## Screening crystals of space group I4/mmm that contain silver by density of states near the Fermi level

The search is among 9 crystals of space group I4/mmm that contain silver. The target is a density of states near the Fermi level of 0.281 states/eV per atom, within 0.030 states/eV per atom. Calculations are made singly, with PBEsol in Quantum ESPRESSO 7.5.

The mean atomic mass of each candidate is available beforehand. It is shown here.

```
candidate,mean atomic mass (u)
AgAuSn,141.2
AgPt2BiO4,96.4
Al3Ag,47.2
AgRe4,170.5
Nb4Ag,95.9
TiAgGe,76.1
Ag2PdH4,46.6
Mg2Ag,52.2
AgW4,168.6
```

Earlier results for crystals of space group I4/mmm that contain silver show that those with a higher mean atomic mass mostly have a higher density of states near the Fermi level. This is used to guide the choice.

1. A first calculation is made for AgW4. It gives 0.891 states/eV per atom.
2. This is too high. So a crystal with a lower mean atomic mass is taken next: Nb4Ag, with 95.9 u. It gives 1.097 states/eV per atom.
3. The rule of thumb fails for Nb4Ag. Its result lies further from the target. The mean atomic mass alone is not enough. The search proceeds. To bring the value down, the next choice has a lower mean atomic mass: Ag2PdH4, with 46.6 u, giving 0.059 states/eV per atom.
4. A linear estimate points to a mean atomic mass of about 57.1 u. Among the remaining crystals, Mg2Ag is closest (52.2 u). For it, 0.264 states/eV per atom is found.

The target of 0.281 states/eV per atom is met by this crystal. The search stops here.